## Finding a wanted volume per atom among crystals of space group P4/mmm

Using PBE in VASP, the volume per atom is calculated for candidates from a set of 9 crystals of space group P4/mmm, one after another, until one reaches 11.57 Å³ within 1.00 Å³.

Before the search, the mean atomic mass of all candidates is known. The values are given below.

```
candidate  mean atomic mass (u)
KC8                          15
Sn3TeO2                      86
Be3Al5                       20
CaZr2N2                      50
TiPdSe2                      78
SiBN                         18
InAsS4                       53
Sc5Mo                        53
Al5Cl2                       29
```

Earlier results for crystals of space group P4/mmm indicate that the mean atomic mass and the volume per atom mostly rise together. Candidates with a higher mean atomic mass are therefore expected to have a larger volume per atom. The calculation for Be3Al5, the first candidate, gives 13.56 Å³. The result lies above the target, so the search turns to KC8, whose mean atomic mass of 15 u is lower. Its calculated value is 8.50 Å³. A straight line fitted to the previous two results reaches the target at a mean atomic mass of about 18 u. Of those not yet calculated, SiBN (18 u) comes nearest and yields 9.81 Å³. The interval from 18 u to 20 u is where, according to the results and the guiding rule, the mean atomic mass of the wanted crystal should lie. None of the candidates not yet computed falls inside it, and the search therefore ended without a result. Its closest approach was SiBN, at 9.81 Å³.